Among 10 films that contain carbon, which one has an electron affinity of 2.93 eV, within 0.10 eV? I find out with WC calculations in SIESTA, one crystal at a time. All calculations start from structures relaxed with another method, PBE.

From earlier calculations I already know the band gap of every candidate:

| candidate | crystal structure | film | band gap (eV) |
|---|---|---|---|
| SiC(11-20) | wurtzite | 4.6 Å, H-capped | 3.60 |
| Si2Ge2SnC(100) | Imm2 | 3.8 Å | 0.81 |
| CaBe2CS(11-20) | P3m1 | 6.9 Å | 1.96 |
| HgSnCO(11-20) | R3m | 10.9 Å | 0.42 |
| KCaCO3F(11-20) | P-6m2 | 7.7 Å | 4.22 |
| TiSiC2(11-20) | P3m1 | 6.4 Å | 0.84 |
| Si4Ge2SnC3(11-20) | R3m | 3.5 Å | 0.57 |
| Si2GeC(11-20) | R3m | 3.5 Å | 0.60 |
| SnC(110) | zinc blende | 5.4 Å, H-capped | 2.31 |
| In2CO(11-20) | R3m | 3.7 Å | 0.45 |

Among films that contain carbon, earlier results show that a larger band gap mostly comes with a smaller electron affinity. So I use the band gap to decide which candidate to try.

My first calculation is for Si2Ge2SnC(100), which gives 4.05 eV.

This is too high, so I take a crystal with a larger band gap next: CaBe2CS(11-20), whose band gap is 1.96 eV. It gives 1.36 eV.

By a straight line through the two latest results, the target should lie at a band gap near 1.29 eV. The remaining crystal closest to this is TiSiC2(11-20) (0.84 eV). Its result is 3.51 eV.

After three runs, I have not found the crystal I am looking for. The results so far and the rule that guided the search put its band gap between 0.84 eV and 1.96 eV, but none of the candidates I have not yet tried falls in that range. The closest result was for TiSiC2(11-20), at 3.51 eV.